## YH2Cl (P6/mmm): finding the thickness of a film with (11-20) faces that gives a target ionisation energy

Using r2SCAN in GPAW 26.7.0, we searched for the thickness of a film with (11-20) faces at which YH2Cl (P6/mmm) has an ionisation energy of 4.82 eV, within 0.08 eV. Only 3.8, 7.6, 11.4 and 15.2 Å are available as settings for the runs.

The first run, at 7.6 Å, gives 5.47 eV. This is too high. To find the direction, we made a second run at 15.2 Å, which gives 4.79 eV. At 15.2 Å, the value of 4.79 eV meets the target of 4.82 eV.